To find a crystal with a formation energy of -0.437 eV/atom, within 0.080 eV/atom, among 11 crystals of space group P2/m, we calculate the formation energy of the candidates one by one, with PBE in Quantum ESPRESSO 7.5. For every candidate we already have the mean atomic mass, and the table gives it.

| candidate | mean atomic mass (u) |
|---|---|
| BaSrSb4O12 | 50 |
| CoNi2RuSi8 | 42 |
| NbSnTe2Se2 | 104 |
| TiRuW2O8 | 54 |
| Fe2CoNi | 57 |
| ZnGaHgSb2 | 116 |
| ZrHfTi2N4 | 53 |
| Ni2PtSi4Ge | 62 |
| GaCu7 | 64 |
| NbV2WO8 | 42 |
| NaLiIr2O4 | 60 |

In earlier results for crystals of space group P2/m, the mean atomic mass and the formation energy mostly rise together: a higher mean atomic mass tends to come with a higher formation energy. This informs which candidate we take.

For BaSrSb4O12, the first candidate, the formation energy is -1.806 eV/atom. Since the value is too low, we pick a candidate with a higher mean atomic mass. That is NbSnTe2Se2, at 104 u, which yields -0.389 eV/atom. So this is the crystal in question, and no further candidates need to be checked.